Dependence of the mean nearest-neighbour distance of ZnS (P6_3mc) on biaxial strain in the (10-10) plane

The question addressed is at which biaxial strain in the (10-10) plane the mean nearest-neighbour distance of ZnS (P6_3mc) comes to 2.3358 Å, within 0.0007 Å. It is answered with PET-MAD-S 1.6 calculations in UPET 0.3.1. Calculations can be carried out at -1, -0.5, 0, +0.5 and +1 % and at no other settings.

The search is started at 0 %, where 2.3340 Å is obtained. The value obtained so far is too low. Since stretching a crystal usually moves its atoms apart, +0.5 % was run next, and 2.3360 Å was obtained. With this, 2.3358 Å is reached within the tolerance, and no further setting is tried.